## Search over pressure for a target band gap of BaSnO3 (cubic perovskite)

Which pressure gives BaSnO3 (cubic perovskite) a band gap of 1.05 eV within 0.07 eV? Calculations with PBE in the unnamed plane-wave code answer this. Only -2, -1, 0, 0.9, 2.1, 4.5, 9, 15, 22.5 and 30 GPa can be used as settings for the runs.

At 0 GPa, the first calculation yields 0.48 eV. With the value too low and only one point so far, the next calculation is placed at 4.5 GPa, which yields 0.85 eV.

A straight line through the last two results puts the target near 6.93 GPa. We run the nearest available setting, 9 GPa, and get 1.19 eV. Neither 4.5 GPa nor 9 GPa gives a result within the tolerance, although the target of 1.05 eV lies between them and no setting exists in between. The best is 9 GPa, with 1.19 eV. A straight line through both results meets the target at roughly 7.15 GPa.